Out of 8 crystals with the fluorite structure, we look for a crystal whose elastic constant C12 comes to 14 GPa, allowing 3 GPa. Its elastic constant C12 is computed candidate by candidate with PET-MAD-S 1.6 in UPET.

The table below lists, for each candidate, the mean nearest-neighbour distance obtained in earlier calculations.

```json
[
  {"candidate": "BaF2", "mean nearest-neighbour distance (Å)": 2.680},
  {"candidate": "LuH2", "mean nearest-neighbour distance (Å)": 2.156},
  {"candidate": "BaI2", "mean nearest-neighbour distance (Å)": 3.593},
  {"candidate": "PbF2", "mean nearest-neighbour distance (Å)": 2.567},
  {"candidate": "BaBr2", "mean nearest-neighbour distance (Å)": 3.343},
  {"candidate": "NiSi2", "mean nearest-neighbour distance (Å)": 2.325},
  {"candidate": "ZrO2", "mean nearest-neighbour distance (Å)": 2.201},
  {"candidate": "BaCl2", "mean nearest-neighbour distance (Å)": 3.178}
]
```

For crystals with the fluorite structure, earlier results suggest that the mean nearest-neighbour distance and the elastic constant C12 tend to move in opposite directions: a larger mean nearest-neighbour distance mostly comes with a lower elastic constant C12. This guides the choice of candidates. The search begins with BaCl2, which yields 20 GPa. That result is too high, so a crystal with a larger mean nearest-neighbour distance comes next: BaBr2, whose mean nearest-neighbour distance is 3.343 Å. It gives 16 GPa. Because this result meets the target of 14 GPa within the tolerance, this crystal is the one the search was after.